Using VASP 6.6.1 with PBE+D3(BJ), runs at several settings were made to find the strain along [100] under uniaxial stress at which the uniaxial stress of ReMo3S8 (Imm2) is 1.692 GPa, within 0.400 GPa. Only the settings -2.4, -1.2, +1.2 and +2.4 % were available for the runs.

The first run, at -2.4 %, gives -4.961 GPa. It is known that more stretching needs more tensile stress. As the current value was too low, this pointed towards +1.2 %, and that run returned 1.910 GPa. This is close enough to the target of 1.692 GPa, so the search ended after two runs. From interpolation between the runs, the setting that gives exactly 1.692 GPa is about +1.09 %.